**A target density among crystals that contain germanium**

Which of 12 crystals that contain germanium has a density of 3.9 g/cm³, within 0.2 g/cm³? We calculated the density one candidate at a time with HSE06 in the unnamed code. The table gives the known mean atomic mass of every candidate.

```
candidate,structure,mean atomic mass (u)
Zn4SiGe3O12,R3,35
MgGeS3,R-3,39
MgGeO3,R-3,29
MgGeSe3,R-3,67
Mg2GeSnO6,R3,34
Pd4SiGe,P4/mmm,88
Ti2TaPd3Ge3,Amm2,90
Zr3Ti3SiGe2,P-62m,66
ZnGeS3,R-3,47
V3Ge,Pm-3n,56
BaSrCu2Ge6,Amm2,79
Zn2Ge,antifluorite,68
```

In earlier results for crystals that contain germanium, the density was mostly higher where the mean atomic mass was higher. The search uses this as a guide.

1. The first candidate is MgGeS3, whose density comes out as 3.4 g/cm³.
2. As this falls short of the target, we moved to ZnGeS3, a crystal with a higher mean atomic mass (47 u), which gives 3.8 g/cm³.

This is within the tolerance, so the crystal sought has been found after two runs.